The task is to find, among 16 crystals that contain germanium, one with a minimum direct gap of 2.4 eV to within 0.1 eV. Candidates are calculated one by one with PBE in Quantum ESPRESSO. The table below lists the mean nearest-neighbour distance for each candidate, taken from earlier calculations.

```
candidate,structure,mean nearest-neighbour distance (Å)
GeSnO3,Amm2,1.98
CdGePN,P3m1,2.08
K2GeBr6,P4/mnc,2.74
GeC,wurtzite,1.99
GeSnO4,P2_1,1.84
TiSi2GeN4O2,P1,1.73
MgGeO3,R32,1.95
ZrTiGe2O6,P4/mmm,2.12
GeSn3O8,Immm,1.99
Si3Ge2O10,C2,1.66
ZnGeO2,R-3m,2.24
HfGe5N8,F-43m,1.99
Mg6SiGe2,Immm,2.76
Sc2GeTe3Se,Imm2,2.78
ZrHf2GeO8,Pmm2,2.01
RuGe,zinc blende,2.38
```

Within crystals that contain germanium, earlier work shows that a smaller minimum direct gap is mostly found together with a larger mean nearest-neighbour distance, and candidates are chosen accordingly.

Starting with Mg6SiGe2, one obtains 0.4 eV.

The value lies below the target, so ZrTiGe2O6, whose mean nearest-neighbour distance of 2.12 Å is smaller, is calculated next, giving 1.5 eV.

The result falls short of the target. The next candidate is therefore GeSnO4, whose mean nearest-neighbour distance is smaller at 1.84 Å, and it yields 2.4 eV.

This crystal meets the target within the tolerance and is the one sought, found after three runs.